Finding a crystal with a chosen density of states near the Fermi level among crystals that contain chlorine

The density of states near the Fermi level of 9 crystals that contain chlorine is to be calculated with r2SCAN+rVV10 in VASP, one candidate at a time, until one meets 0.76 states/eV per atom within 0.03 states/eV per atom. Before these calculations, the structures had been relaxed with PBE. The mean atomic mass is already known for every candidate and is listed in the table below.

```
candidate	mean atomic mass (u)
V2Cl (C222)	46
MgNiPCl (I-4m2)	37
Ti4HCl (P2/m)	38
Sc2MnS4Cl2 (I4/mmm)	38
MgCuPCl (I-4m2)	39
Hg2BiCl (R3m)	161
CsCuCl3 (P6_3/mmc)	61
Hg2AsCl (R3m)	128
Cu2NCl (P-4m2)	44
```

The choice of candidates was guided by earlier results for crystals that contain chlorine, in which a higher mean atomic mass mostly came with a lower density of states near the Fermi level.

The first calculation, for Hg2AsCl, yields 0.15 states/eV per atom. The result is below the target, so MgNiPCl, with a lower mean atomic mass of 37 u, is calculated next and gives 0.78 states/eV per atom. This crystal therefore meets the target of 0.76 states/eV per atom, which completes the search after two runs.